## Picking one of the crystals that contain antimony by its density

Among 14 crystals that contain antimony, I looked for one with a density of 5.05 g/cm³ to within 0.10 g/cm³. The calculations were done with PET-OMAD-S+D3(BJ) in UPET, one candidate at a time.

The mean atomic mass of each candidate is already known and is listed below.

```
candidate            mean atomic mass (u)
Al2SbAs (P3m1)                       62.7
Ga5SbAs2P2 (Cm)                      68.2
Sb2Te3 (R-3m)                       125.3
CuSbSe2 (Pnma)                       85.8
AlB2Sb3 (C222_1)                     69.0
In5SbAs4 (R3m)                       99.6
Al3InSb2As2 (C2)                     73.6
Al2GaSbAs2 (I-4m2)                   65.9
BiSbTe2Se (P2_1/m)                  133.0
AlB3Sb2As2 (Cmm2)                    56.6
B2SbP (P-4m2)                        43.6
GaAlSb2 (I-42d)                      85.1
AlGaInSb3 (Cm)                       96.1
Li2MgSb2O7 (I4/mmm)                  32.8
```

In earlier results for crystals that contain antimony, the ones with a higher mean atomic mass were mostly also the ones with a higher density, and that guided the order of the search. I started with Al2GaSbAs2, which gave 4.55 g/cm³. The value is too low, so the next choice was GaAlSb2, whose mean atomic mass is higher at 85.1 u. It came out at 5.07 g/cm³. That matches the target of 5.05 g/cm³ within the tolerance, so this is the crystal I was looking for. It took two runs to find it.